Using r2SCAN+D4 in VASP, the mean nearest-neighbour distance was computed candidate by candidate to find, among 14 crystals that contain phosphorus, one at 2.7999 Å within 0.0400 Å.

The following table contains the mean atomic mass of all candidates, which was known in advance.

\begin{tabular}{lrr}
\hline
candidate & structure & mean atomic mass (u) \\
\hline
Al2Ga3P5 & R3m & 41.8 \\
In2SbP & P3m1 & 95.6 \\
Al4PN3 & Cm & 22.6 \\
GaB2PN2 & P3m1 & 25.1 \\
TmP & rock salt & 100.0 \\
AlB2AsP2 & I-4m2 & 30.9 \\
BPO4 & I-4 & 17.6 \\
In2PN & P-4m2 & 68.7 \\
AlInAsP & Pmm2 & 61.9 \\
AlGa2P3 & P3m1 & 43.2 \\
Ga2SbP & P-4m2 & 73.0 \\
InP & wurtzite & 72.9 \\
AlInP2 & P3m1 & 50.9 \\
Ga2SbP & P3m1 & 73.0 \\
\hline
\end{tabular}

Earlier results for crystals that contain phosphorus showed that those with a higher mean atomic mass mostly had a larger mean nearest-neighbour distance. This trend guided the choice of candidates.

The calculation for BPO4, the first candidate, yielded 1.4730 Å.

As the result was too low, TmP followed, with a higher mean atomic mass of 100.0 u. It gave 2.7983 Å.

The result met the target of 2.7999 Å within the tolerance, and this crystal was taken as the one sought.